# Search over pressure for a target lattice parameter a of GaIn3As4 (Amm2)

The target was a lattice parameter a of 4.204 Å for GaIn3As4 (Amm2), with a tolerance of 0.008 Å, and the setting to find was the pressure. All runs used PBE in VASP. The calculations could only be run at 0, 2, 4, 6 and 8 GPa.

Starting at 6 GPa, I got 4.162 Å. The result so far was too low, and pressure usually shortens the lattice parameters. That pointed to 4 GPa as the next setting, which gave 4.201 Å. So the answer was 4 GPa, where the value came out at 4.201 Å. In total the search needed two runs.